A search among crystals of three elements for a given effective hole mass

Which of 12 crystals of three elements has an effective hole mass of 4.3 mₑ, within 0.1 mₑ? To find out, we calculate the effective hole mass of one candidate after another with LDA in VASP. The geometries were taken from an earlier relaxation with PBEsol.

The table below gives the minimum direct gap of the candidates, as obtained in earlier calculations.

<table>
<tr><th>candidate</th><th>minimum direct gap (eV)</th></tr>
<tr><td>Hf2CO6 (C2)</td><td>4.03</td></tr>
<tr><td>ZnSnO3 (R32)</td><td>1.25</td></tr>
<tr><td>ScAlO3 (cubic perovskite)</td><td>2.22</td></tr>
<tr><td>Na2WO4 (spinel)</td><td>4.91</td></tr>
<tr><td>HfP2S6 (Fdd2)</td><td>2.24</td></tr>
<tr><td>ScAgSe2 (R3m)</td><td>1.27</td></tr>
<tr><td>Cd5Te4Se (I-4)</td><td>0.50</td></tr>
<tr><td>ScAlO3 (Cm)</td><td>4.19</td></tr>
<tr><td>Si3GeO8 (C2)</td><td>4.48</td></tr>
<tr><td>ScInN2 (P-4m2)</td><td>1.98</td></tr>
<tr><td>Rb4Br3Cl (Im-3m)</td><td>3.98</td></tr>
<tr><td>Ba2Hf7Se16 (R-3)</td><td>1.29</td></tr>
</table>

In earlier results for crystals of three elements, crystals with a larger minimum direct gap were mostly found to have a larger effective hole mass. This is taken into account when selecting the next candidate. The search begins with Si3GeO8. Its calculated effective hole mass is 2.4 mₑ. That is below the target, so we choose Na2WO4, whose minimum direct gap of 4.91 eV is larger. It gives 4.3 mₑ. Since this is within the tolerance of the target, no further crystals need to be examined.